At which biaxial strain in the (001) plane does the volume per atom of WSi2 (I4/mmm) reach 13.410 Å³, within 0.030 Å³? Answered by PBEsol calculations in GPAW. Runs are possible only at 0, +1, +2 and +3 %.

First run at +2 %: 13.864 Å³. Because stretching a crystal usually gives it more volume and the current value is too high, +1 % is tried next. It gives 13.636 Å³.

A straight line through the last two runs reaches the target near 0.0 %. The nearest available setting is 0 %, which gives 13.413 Å³. The target of 13.410 Å³ is met within tolerance, so the search stops here.